Determination of the strain along [100] under uniaxial stress at which Cu5PdSn2 (Pm) attains a prescribed uniaxial stress

The task is to find the strain along [100] under uniaxial stress at which the uniaxial stress of Cu5PdSn2 (Pm) reaches -1.290 GPa, within 0.100 GPa. This is answered by calculations with PBEsol in GPAW 26.7.0. Calculations can be carried out only at the following settings: -1, -0.5, +0.5 and +1 %.

At +0.5 %, the first calculation yields 0.534 GPa. It is known that more stretching needs more tensile stress. As the value so far is too high, the next setting lies on the side this indicates, and the run at -0.5 % gives -0.599 GPa. Drawing a straight line through the last two points puts the target near -1.11 %. The next run is therefore made at -1 %, the nearest available setting, and gives -1.253 GPa. The result agrees with the target of -1.290 GPa within the tolerance, so the search is complete after three runs.